The question is which biaxial strain in the (001) plane brings the volume per atom of Co3Te4 (Fd-3m) to 21.21 Å³, within 0.03 Å³. Runs with PBE in VASP are used to find it. Each calculation must use one of the settings 0, +1, +2 and +3 %. Settings outside this list are not available.

The search begins at 0 %, which gives 21.02 Å³. The last result was too low. The correction follows from the fact that stretching a crystal usually gives it more volume. The next run was made at +2 %. This gave 21.40 Å³. Following a straight line through the two latest results, the target should lie near +1.0 %. The run is made at +1 % and yields 21.21 Å³. This result lies within the tolerance, so the search ends here.

All runs are collected in the following table. They appear in the order in which they were carried out.

| strain (%) | volume per atom (Å³) |
|---|---|
| 0 | 21.02 |
| 2 | 21.40 |
| 1 | 21.21 |